Matching a desired basal-plane phonon-limited resistivity at 300 K within a set of crystals of two elements

This search goes through 12 crystals of two elements to find one with a basal-plane phonon-limited resistivity at 300 K of 3.4 μΩ cm within 0.8 μΩ cm. The calculations use r2SCAN in the unnamed code, one crystal at a time.

Earlier calculations provide the Fermi velocity for every candidate, as summarised below.

| candidate | structure | mean Fermi velocity (×10⁵ m/s) |
|---|---|---|
| TaAu | P4/mmm | 6.724 |
| TaNi | P4/nmm | 4.559 |
| TiN | NiAs type | 4.528 |
| TaPt | P4/nmm | 5.604 |
| PdPt | R-3m | 3.519 |
| CuPd | R-3m | 6.528 |
| InAu2 | I4/mmm | 12.335 |
| AgPd | R-3m | 6.805 |
| AuPd | R-3m | 5.245 |
| TaPt | P4/mmm | 6.648 |
| TiN | P6_3/mmc | 4.871 |
| TaPd | P4/nmm | 4.784 |

Earlier results for crystals of two elements show that those with a higher Fermi velocity mostly have a lower basal-plane phonon-limited resistivity at 300 K. This guides the choice of the next candidate. The first candidate is PdPt, and its basal-plane phonon-limited resistivity at 300 K comes out as 9.6 μΩ cm. To bring the value down, we go to a higher Fermi velocity. The candidate AuPd, at 5.245 ×10⁵ m/s, gives 4.3 μΩ cm. Following a straight line through the last two results, the target should lie near a Fermi velocity of 5.538 ×10⁵ m/s. The closest remaining candidate, TaPt (P4/nmm) at 5.604 ×10⁵ m/s, gives 11.7 μΩ cm. Contrary to the rule of thumb, TaPt (P4/nmm) lies further from the target than before. So the Fermi velocity does not decide alone, and we go on. To bring the value down, we go to a higher Fermi velocity. The candidate AgPd, at 6.805 ×10⁵ m/s, gives 3.5 μΩ cm. It matches the target of 3.4 μΩ cm within the tolerance, and the search stops after four runs.